We want to find the strain along [11-20] under uniaxial stress at which Sn3SeS2 (P-3m1) has a volume per atom of 25.31 Å³, to within 0.01 Å³, using r2SCAN calculations in VASP 6.6.1. Calculations are available only at the following settings: -0.5, 0, +0.5 and +1 %.

We begin at 0 % and obtain 25.26 Å³. With the result too low, we can rely on a simple physical fact: stretching a crystal usually gives it more volume. The setting that this suggests next is +1 %, and it gives 25.35 Å³. Following a straight line through the previous two results leads to about +0.56 %, so the next run is at +0.5 %. It gives 25.31 Å³. Since this agrees with 25.31 Å³ within the tolerance, the search is complete after three runs.